**Screening crystals of space group R3m that contain arsenic for a target elastic constant C11**

The question is which of 12 crystals of space group R3m that contain arsenic has an elastic constant C11 of 88.6 GPa, within 2.0 GPa. We calculate the elastic constant C11 with PET-MAD-S 1.6+D3(BJ) in UPET 0.3.1, one candidate at a time.

We start from the formation energy of each candidate, which earlier calculations provide:

```
candidate,formation energy (eV/atom)
Ga6InAs7,-0.417
ZnInAsSe,-0.558
In6BAs7,-0.169
In5As2P3,-0.358
SbAsTe2Se,-0.127
AlGa4As5,-0.475
Al2SbAs,-0.367
AlIn6As7,-0.388
Ga3In2As4P,-0.396
AlIn4As5,-0.398
Al2AsP,-0.650
Ga5AsP4,-0.498
```

Within crystals of space group R3m that contain arsenic, earlier results link a higher formation energy to a lower elastic constant C11 in most cases. This relation shapes the choice of candidates.

The search begins with AlIn4As5, with an elastic constant C11 of 101.9 GPa. Too high. We therefore moved to a higher formation energy and took In5As2P3, with -0.358 eV/atom. It yields 105.9 GPa. For In5As2P3 the value went the wrong way, which shows that the formation energy alone does not decide the outcome. Since the value is too high, we picked In6BAs7, which has a higher formation energy of -0.169 eV/atom. The result is 87.8 GPa. This crystal is the one we were looking for, so the search stops here.